Search over biaxial strain in the (0001) plane for a target mean nearest-neighbour distance of BN (wurtzite)

At which biaxial strain in the (0001) plane does the mean nearest-neighbour distance of BN (wurtzite) reach 1.576 Å, within 0.001 Å? This is determined by calculations with PBE in GPAW 26.7.0. Only the settings -0.75, 0, +0.75 and +1.5 % are available for calculation.

The search begins at 0 %, which gives 1.566 Å.

Result so far: too low. It is known that stretching a crystal usually moves its atoms apart. Accordingly, +0.75 % was run next and gave 1.576 Å. This falls within the tolerance, so no further settings were tried.